We search among 9 crystals that contain hafnium for one whose density of states near the Fermi level equals 1.00 states/eV per atom to within 0.03 states/eV per atom. Each candidate is calculated in turn, using PBEsol in VASP 6.6.1.

Each candidate's mean nearest-neighbour distance is available from earlier calculations, and the table that follows sets these values side by side.

| candidate | structure | mean nearest-neighbour distance (Å) |
|---|---|---|
| HfTiRu4Si4 | P4/mmm | 2.46 |
| HfTi2CN2 | I4mm | 2.10 |
| HfNbSi | Ima2 | 2.64 |
| HfTi2C2N | I4mm | 2.11 |
| Hf3Ti2C5 | Immm | 2.21 |
| Hf2W | Cmmm | 2.81 |
| HfRu2W | Pmmm | 2.72 |
| Zr2HfCN2 | I4/mmm | 2.27 |
| HfTi2CN2 | P3m1 | 2.15 |

In earlier results for crystals that contain hafnium, a larger mean nearest-neighbour distance has mostly been accompanied by a higher density of states near the Fermi level. We use this trend to decide which of the candidates to examine.

For the first candidate, HfNbSi, the density of states near the Fermi level is found to be 0.58 states/eV per atom.

The result falls short of the target. We therefore choose Hf2W, with its larger mean nearest-neighbour distance of 2.81 Å, and the calculation gives 1.31 states/eV per atom.

If the last two results are joined by a straight line, the target falls at a mean nearest-neighbour distance of about 2.74 Å. The nearest candidate still available is HfRu2W, at 2.72 Å, with a result of 0.99 states/eV per atom.

This crystal is therefore the one the search was looking for.